Picking one of the films that contain sodium by its electron affinity

Which of 9 films that contain sodium reaches an electron affinity of 2.3 eV, within 0.1 eV? We compute candidates one by one using LDA in CP2K 2026.2.

Below, the table gives each candidate with its mean nearest-neighbour distance from earlier calculations.

| candidate | crystal structure | film | mean nearest-neighbour distance (Å) |
|---|---|---|---|
| NaNO2(010) | Imm2 | 5.4 Å | 1.508 |
| NaBiS2(11-20) | R-3m | 8.0 Å | 2.611 |
| NaMgSb(001) | P4/nmm | 7.6 Å | 3.042 |
| Na3Bi(10-10) | P6_3/mmc | 4.7 Å | 2.853 |
| Na2Se(110) | antifluorite | 4.8 Å | 2.788 |
| NaAsF6(001) | – | 8 Å, F at the surface | 1.797 |
| NaAsBrF5(001) | – | 8 Å, Br at the surface | 1.889 |
| NaAsClF5(001) | – | 8 Å, Cl at the surface | 1.866 |
| NaSbO2(001) | C2/c | 8.7 Å | 2.053 |

The choice follows a trend from earlier results: in films that contain sodium, the mean nearest-neighbour distance and electron affinity mostly move in opposite directions, so a larger mean nearest-neighbour distance points to a smaller electron affinity.

The calculation for NaBiS2(11-20), our first pick, gives 3.2 eV. Above target, so a larger mean nearest-neighbour distance is next: NaMgSb(001) (3.042 Å) gives 2.2 eV. The result meets the target of 2.3 eV, so this crystal is the answer.